Determination of the biaxial strain in the (001) plane at which Ti4CN3 (C2/m) attains a specified density

For Ti4CN3 (C2/m), runs with PBEsol in Quantum ESPRESSO 7.5 were used to locate the biaxial strain in the (001) plane that gives a density of 5.31 g/cm³ ± 0.01 g/cm³. Calculations are available only at the following settings: -1.2, 0, +1.2 and +2.4 %.

Starting at 0 %, the value obtained is 5.40 g/cm³.

As stretching a crystal usually lowers its density, and the value obtained so far was too high, the search continued with +1.2 %. The result was 5.31 g/cm³.

This is within the tolerance, and the search ends here.